Using PBE in VASP, we searched for the biaxial strain in the (0001) plane at which the volume per atom of Sn3TeSe2 (P-3m1) equalled 28.856 Å³ within 0.040 Å³. Runs could be carried out only at -1.5, -0.75, 0, +0.75 and +1.5 %, so the search was restricted to these settings.

At -0.75 %, the first calculation gave 29.073 Å³. The result so far was too high. Since stretching a crystal usually gives it more volume, the next run used -1.5 %, which gave 28.851 Å³. This fell within the tolerance, so the search was complete after two runs. Had we wanted exactly 28.856 Å³, interpolation between the runs suggested a setting of about -1.483 %.